Finding the thickness of a hydrogen-capped film with (010) faces at which Si7Sn (Cmm2) reaches a target band gap

Calculations with PBEsol in VASP 6.6.1 are used to determine the thickness of a hydrogen-capped film with (010) faces at which the band gap of Si7Sn (Cmm2) equals 0.66 eV, within a tolerance of 0.02 eV. Calculations can be carried out only at the following settings: 4.8, 9.5, 14.3 and 19 Å.

We begin at 9.5 Å and obtain 0.54 eV. This is too low. Since a single run does not show in which direction to proceed, a second run is made at 14.3 Å. It gives 0.30 eV. The value has moved the wrong way. Going to the other side, the run at 4.8 Å gives 0.65 eV. This agrees with the target of 0.66 eV within the tolerance, which concludes the search after three runs.